Target: a volume per atom of 10.53 Å³, within 0.70 Å³. Candidates: 10 crystals that contain gallium. I calculate them one by one with LDA, in VASP.

The mean atomic mass is known in advance for all candidates:

```
candidate              mean atomic mass (u)
CsRbGa2BrCl5 (Imm2)                      61
Al3Ga3Sb5P (P3m1)                        77
Sc3GaN4 (Cmmm)                           33
Ga2B3P3N2 (Cm)                           29
Ba3TaGa3Si2O14 (P321)                    47
ScAlGa2O6 (R3)                           31
GaInAsP (Pm)                             73
Ga3InO6 (R3)                             42
AlGa2InSb4 (Ima2)                        96
Ga2SbAsN2 (P3m1)                         61
```

Earlier results for crystals that contain gallium show that those with a higher mean atomic mass mostly have a larger volume per atom. I use this to choose candidates.

1. First candidate: Ba3TaGa3Si2O14. Result: 13.85 Å³.
2. Too high. Moving to a lower mean atomic mass, the next choice is Ga3InO6 (42 u), which yields 10.14 Å³.

So this is the one, and I stop here.